Calculations with PBEsol in Quantum ESPRESSO determine the biaxial strain in the (110) plane at which the phonon-limited electron mobility at 300 K of ZnTe (zinc blende) comes to 1447.78 cm²/(V s), within 3.00 cm²/(V s). For the mobility, the bands were fitted to HSE06 in VASP, and the electron–phonon couplings come from a GGA in Quantum ESPRESSO. Runs can be performed at -1.5, -1, -0.5 and 0 % and at no other setting.

The search begins at 0 %, giving 1418.78 cm²/(V s). The first run used an extreme setting and gave a value that is too low, which leaves settings on one side only. The next is -1 %, giving 1469.33 cm²/(V s).

By a straight line through the last two results, the target lies at about -0.57 %. Run at the nearest setting, -0.5 %: 1449.70 cm²/(V s). This meets the target within the tolerance, and no further runs are needed.